## Finding the biaxial strain in the (110) plane at which Si5Ge3 (P-43m) has the volume per atom we want

The goal is a volume per atom of 20.95 Å³ for Si5Ge3 (P-43m), within 0.04 Å³. We look for the biaxial strain in the (110) plane that gives it. The runs use PBEsol in VASP 6.6.1. There are runs at -3, -2, -1 and 0 %. Those are the only settings we can use.

First try: −3 %. That gives 20.06 Å³. Right now we are too low. From physics, stretching a crystal usually gives it more volume. So the next run should use −1 %. That run gives 20.62 Å³. From a straight line through the last two runs, the target sits at roughly +0.2 %. Running at 0 %, the closest option, gives 20.93 Å³. That is close enough to the target. The search took three runs.